## Which biaxial strain in the (0001) plane gives Al2Cu (P-3m1) the wanted Fermi velocity

I looked for the biaxial strain in the (0001) plane at which the Fermi velocity of Al2Cu (P-3m1) comes to 10.78 ×10⁵ m/s, within 0.03 ×10⁵ m/s, using PBEsol in VASP 6.6.1. Settings other than -2, -1, 0 and +1 % cannot be run.

At 0 %, the first run gives 10.58 ×10⁵ m/s. Since the result is too low and a single run shows no direction, I ran -1 % next. It gives 10.80 ×10⁵ m/s. This lies within the tolerance of the target, which ends the search.